**Finding the biaxial strain in the plane normal to [001] at which KZnF3 (cubic perovskite) reaches a given minimum direct gap**

This search looked for the biaxial strain in the plane normal to [001] that brought the minimum direct gap of KZnF3 (cubic perovskite) to 5.34 eV, with a tolerance of 0.02 eV, using PBEsol in the unnamed code. Runs were possible only at the following settings: 0, +0.6, +1.2, +1.8, +2.4 and +3 %.

Starting at +1.2 %, the calculated value was 5.40 eV. The value was above the target. Since one run gave no direction, a second run followed at +3 %, giving 5.19 eV. A straight line through the last two runs reached the target at about +1.71 %. The nearest setting available was +1.8 %, which gave 5.33 eV. This met the target: at +1.8 % the value was 5.33 eV, after three runs in total.